Among 14 crystals of three elements, one with an elastic constant C12 of 95.68 GPa is sought. The tolerance is 3.00 GPa. Candidates are calculated one after another with PET-OMat-S+D3(BJ) in UPET. For each candidate, the volume per atom is already known from previous calculations. The table collects these values.

| candidate | volume per atom (Å³) |
|---|---|
| Na3SbS3 (R3c) | 21.7 |
| Ga2AsP (P3m1) | 21.5 |
| YSc2N3 (P-3m1) | 12.3 |
| GaInS2 (P3m1) | 23.7 |
| LaLuO3 (P-6m2) | 19.7 |
| In2SbAs (P3m1) | 31.8 |
| SiGeSn2 (R3m) | 28.0 |
| Ge3SeS5 (P3m1) | 20.2 |
| InAlN2 (P3m1) | 13.0 |
| Cu2GeCl6 (R-3) | 21.2 |
| In2SeS (P6_3mc) | 27.9 |
| ZnSnS3 (R-3) | 21.0 |
| WSeS (P-3m1) | 18.8 |
| Al4As3P (R3m) | 22.1 |

For crystals of three elements, earlier results link volume per atom and elastic constant C12. A higher value of one mostly comes with a lower value of the other. The choice of candidates follows this.

In2SbAs is calculated first. It gives 32.89 GPa.

Too low a value calls for a smaller volume per atom. The next candidate is Ge3SeS5, at 20.2 Å³. The result is 47.75 GPa.

The target is higher than this. A smaller volume per atom is needed. YSc2N3, with 12.3 Å³, yields 93.85 GPa.

This is within the tolerance. This crystal is the one sought.